Finding the shear strain between [1-100] and [11-20] that gives MoN (NiAs type) a desired Fermi velocity

For MoN (NiAs type), the shear strain between [1-100] and [11-20] is sought at which its Fermi velocity comes to 6.63 ×10⁵ m/s, within 0.01 ×10⁵ m/s, by means of PW91 calculations performed with SIESTA 5.4.2. Calculations are available only at 0, +2.25, +4.5 and +6.75 %, so the answer can be given only in terms of these settings.

The first run, at 0 %, gives 6.77 ×10⁵ m/s. With the first run at one end of the range producing a value that was too high, only settings lying on one side were left to examine. Of these, +2.25 % came next, and the result was 6.72 ×10⁵ m/s. A linear estimate based on the last two runs puts the target near +6.3 %. Since the closest setting available is +6.75 %, the run is made there, with a result of 6.50 ×10⁵ m/s. The last two runs, joined by a straight line, suggest that the target lies at about +4.1 %. The next run therefore uses +4.5 %, the nearest setting available, and gives 6.63 ×10⁵ m/s. No further calculation is required, as this result already lies within the tolerance.